Setting the strain normal to the plane of NiRu2 (P4/nmm) by adjusting the biaxial strain in the (100) plane

Problem: find the biaxial strain in the (100) plane for which the strain normal to the plane of NiRu2 (P4/nmm) is 1.4 %, within 0.1 %. Method: calculations with PBEsol, carried out in VASP. Calculations can only be carried out at the following settings: -2, -1, +1 and +2 %.

Starting at -1 %, we obtain 0.7 %. The value so far is too low. Since a crystal that is stretched in a plane usually gets thinner across it, the next setting to try is -2 %, which gives 1.4 %. That result is close enough to 1.4 %, and the search stops after two runs.